**Finding the share of Li replaced by Na at which Li2TaNbO6 (Amm2) reaches a target band gap**

Calculations with PBE in Quantum ESPRESSO 7.5 are used to determine the share of Li replaced by Na at which the band gap of Li2TaNbO6 (Amm2) equals 3.678 eV, within a tolerance of 0.020 eV. Only the settings 0, 25, 50, 75 and 100 % can be used in the calculations.

The run at 50 % serves as a starting point and gives 3.616 eV.

This is too low. Since a single run does not show in which direction to proceed, a second run is made at 0 %. It gives 3.403 eV.

A straight line through the last two runs reaches the target at about 65 %. The nearest available setting is 75 %, which gives 3.666 eV.

With this value the target of 3.678 eV is met within the tolerance, and the search is finished.